The minimum direct gap of ZnCdSn2O4 (P4mm) is to be brought to 1.68 eV, within 0.02 eV, by choosing the pressure. HSE06@PBE calculations in GPAW 26.7.0 are used. The crystal structures had been relaxed with PBE+D3(BJ) before these calculations. Runs can be made at 0, 1.5, 3 and 6 GPa only.

The first run is made at 0 GPa. The result is 1.81 eV.

A result that is too high at an extreme setting leaves settings on one side only. The search therefore continued with 3 GPa. This run gave 1.63 eV.

A linear estimate from the last two runs puts the target near 2.2 GPa. The closest setting is 1.5 GPa, which gives 1.71 eV.

Neither 1.5 GPa nor 3 GPa gives a result within the tolerance, although the target of 1.68 eV lies between them. They are neighbouring settings. The closer value, 1.71 eV, belongs to 1.5 GPa. A straight line between the two results reaches the target at about 2.1 GPa.